We looked for a crystal among 8 crystals that contain scandium whose minimum direct gap is 1.69 eV, with a tolerance of 0.06 eV. Each candidate was calculated in turn with PW91 in GPAW. We did not relax the structures in this step. They had already been relaxed with PBE.

The known mean atomic mass values of the candidates are these:

```
candidate	structure	mean atomic mass (u)
ScGa3O6	R3	35.0
ScAl2InN4	I-4	33.7
ScGaO3	C2/m	32.5
Sc2GaN3	P-3m1	33.6
ScCuS2	P3m1	43.2
ScTlS2	P6_3/mmc	78.4
ScAlGa2N4	Cm	33.4
KScZr2O6	P4/mmm	36.2
```

Among crystals that contain scandium, earlier results show that a smaller minimum direct gap is mostly found where the mean atomic mass is higher. This guided our choice.

1. The first candidate is ScGaO3, and its minimum direct gap comes out as 3.36 eV.
2. Since this is too high, the next candidate should have a higher mean atomic mass. We chose ScTlS2 (78.4 u) and got 1.65 eV.

Since this is within the tolerance of the target, we can stop here.